### Finding the biaxial strain in the (0001) plane that gives TiTaSi2 (R-3m) a target Fermi velocity

We want the Fermi velocity of TiTaSi2 (R-3m) to come to 4.11 ×10⁵ m/s, give or take 0.01 ×10⁵ m/s, and we look for the biaxial strain in the (0001) plane that does this. Each run is a PBE calculation in Elk. Before these calculations, the structures had been relaxed with PBEsol, which is not the method used for the values here. Only -3, -2, -1 and 0 % can be chosen as settings for a run.

We begin with 0 %, which gives 4.07 ×10⁵ m/s. With the first run at one end of the range giving too low a value, the search can only continue toward the other end. The next step is -2 %, which yields 4.22 ×10⁵ m/s.

Drawing a straight line through the last two points, we expect the target at about -0.5 %. At -1 %, the nearest setting we can use, the result is 4.11 ×10⁵ m/s. That is within the tolerance, and the search ends here.